Matching a wanted elastic constant C44 within crystals of space group P4/mmm

Among 12 crystals of space group P4/mmm, one is sought whose elastic constant C44 is 56.27 GPa within 3.00 GPa. Calculations with SevenNet-l3i5 in SevenNet 0.13.0 are run on one candidate after another.

We have the volume per atom for all candidates from earlier calculations. They are listed here.

| candidate | volume per atom (Å³) |
|---|---|
| Co2NiRuSi8 | 13.5 |
| Cr6CoRuN2 | 10.7 |
| Ca6SiSnO2 | 21.9 |
| Ba3Ti2TaO9 | 13.6 |
| Cs2AgPBr6 | 33.1 |
| BaSrTi2S6 | 22.3 |
| HfNbCN | 11.6 |
| Ba2RuPbO6 | 15.1 |
| KNaTa2O6 | 12.9 |
| TaIn6Mo | 20.7 |
| Sr2ZrRuO6 | 13.6 |
| Sc2ZnSi | 17.8 |

In earlier results for crystals of space group P4/mmm, the elastic constant C44 was mostly lower where the volume per atom was larger. This helps decide which candidate to try. The first candidate is KNaTa2O6. Its elastic constant C44 comes out at 73.41 GPa. That is above the target. A crystal with a larger volume per atom should help, so Sc2ZnSi (17.8 Å³) is next, giving 41.31 GPa. Drawing a straight line through the last two results, the target should lie near a volume per atom of 15.5 Å³. The closest remaining candidate is Ba2RuPbO6 (15.1 Å³), which gave 56.83 GPa. This crystal meets the target, and we stop.